# Which biaxial strain in the (001) plane brings ZrSnSe4 (I-4) to the set volume per atom

Goal: find the biaxial strain in the (001) plane at which the volume per atom of ZrSnSe4 (I-4) reaches 35.2 Å³, within 0.1 Å³. Calculations with PBE in CP2K 2026.2 answer this. Calculations are available at 0, +1, +2 and +3 % and at no other settings.

At +3 % the result is 35.6 Å³. Next run: +2 %, chosen because the value is too high and stretching a crystal usually gives it more volume. It gives 35.2 Å³. Target reached within the tolerance after two runs, so no further runs are needed.